The goal is the biaxial strain in the (10-10) plane that brings the maximum zone-centre phonon frequency without LO shift of BN (wurtzite) to 1102 cm⁻¹, within 3 cm⁻¹. We calculate with PBEsol in VASP. The data set contains runs at -2, -1, 0, +1 and +2 % only.

We start at 0 % and obtain 1116 cm⁻¹. Too high, but one run leaves the direction unknown. We therefore run at +1 %, which yields 1104 cm⁻¹. That matches the target of 1102 cm⁻¹ within the tolerance, and the search ends after two runs.